This section searches 10 crystals that contain zirconium for a density of states near the Fermi level of 0.563 states/eV per atom, within 0.020 states/eV per atom. Calculations are done individually with VASP 6.6.1, using PBEsol. Values of mean nearest-neighbour distance for each candidate, from earlier calculations, are listed below.

\begin{tabular}{lrr}
\hline
candidate & structure & mean nearest-neighbour distance (Å) \\
\hline
ZrTaZnIr & P4mm & 2.7296 \\
ZrCdSeO2 & P4/mmm & 2.3357 \\
Zr2NbN3 & P-6 & 2.1734 \\
Zr2P & P-62m & 2.7012 \\
Zr2FePt3 & R-3m & 2.6775 \\
Na3Zr3In2C2 & P-4m2 & 2.4563 \\
MgZr & R-3m & 3.0333 \\
ZrW2N3 & P-3m1 & 2.1589 \\
Zr2Ti2NbN5 & Immm & 2.1690 \\
BaNaZr2O6 & P4/mmm & 2.2498 \\
\hline
\end{tabular}

The selection uses a trend from earlier results for crystals that contain zirconium: where the mean nearest-neighbour distance is larger, the density of states near the Fermi level is mostly higher.

1. First run: ZrW2N3, with a density of states near the Fermi level of 0.430 states/eV per atom.
2. The result falls short of the target. The next candidate has a larger mean nearest-neighbour distance: ZrCdSeO2 (2.3357 Å), which gives 0.229 states/eV per atom.
3. With ZrCdSeO2 the deviation increased, against the expected trend. The mean nearest-neighbour distance alone does not account for the result, so further runs follow. Since the value is below the target, Zr2P is chosen next for its larger mean nearest-neighbour distance of 2.7012 Å. It yields 0.680 states/eV per atom.
4. Fitting a straight line to the last two points, the target corresponds to a mean nearest-neighbour distance near 2.6064 Å. Zr2FePt3, at 2.6775 Å, is the nearest candidate left and yields 1.025 states/eV per atom.
5. For Zr2FePt3, the value shifted in the wrong direction. The mean nearest-neighbour distance therefore does not determine the result alone, and further candidates are needed. Since the value is above the target, Na3Zr3In2C2 is chosen next for its smaller mean nearest-neighbour distance of 2.4563 Å. It yields 0.563 states/eV per atom.

This crystal is the one sought, and the search ends.